Matching a target electron affinity within films with (10-10) faces

To find an electron affinity of 1.823 eV within 0.060 eV among 10 films with (10-10) faces, candidates are calculated one at a time with HSE06@PBE in GPAW. All crystal structures were relaxed beforehand with r2SCAN. Previously calculated band gaps of the candidates are given in the table below.

```
candidate          crystal structure              film  band gap (eV)
Cd3TeSe2(10-10)               P6_3mc             7.6 Å          1.758
AlGaInAs3(10-10)              P6_3mc             3.5 Å          2.302
CdS(10-10)                 NiAs type             6.6 Å          1.554
SiGe(10-10)                   P6_3mc  13.6 Å, H-capped          1.245
KAgBr2(10-10)                  P-3m1             3.7 Å          3.593
CdSe(10-10)                 wurtzite            11.2 Å          1.900
MgZn2Cd3O6(10-10)               P31m             5.1 Å          2.786
SiC(10-10)                    P6_3mc   8.0 Å, H-capped          3.775
Ga2InP3(10-10)                P6_3mc             6.8 Å          1.976
AlAs(10-10)                 wurtzite             3.5 Å          3.273
```

Previous results for films with (10-10) faces link a larger band gap mostly to a smaller electron affinity, and the choice is based on this. For the first candidate, SiGe(10-10), the electron affinity is 3.417 eV. A larger band gap should lower the result, so MgZn2Cd3O6(10-10) (2.786 eV) is calculated next, giving 4.322 eV. MgZn2Cd3O6(10-10) moved away from the target despite the rule of thumb, showing that the band gap does not decide alone. The search continues. Since the result is too high, we turn to a larger band gap and take SiC(10-10) (3.775 eV). It gives 1.845 eV. This result is within tolerance of the target, so this is the crystal sought.